We want to find the strain along [001] under uniaxial stress at which MgO2 (Pa-3) has a uniaxial stress of -2.968 GPa, give or take 0.600 GPa. To get there, we run AM05 in VASP 6.6.1. The runs are limited to -3, -1.5, +1.5 and +3 %, with nothing in between.

At +3 %, the result is 5.850 GPa.

The value so far is too high, and we know that more stretching needs more tensile stress. That points us to -1.5 %, which gives -3.386 GPa.

This result meets the target within the tolerance, and with two runs made, we're finished.

Interpolated between the runs, the setting for exactly -2.968 GPa would be around -1.30 %.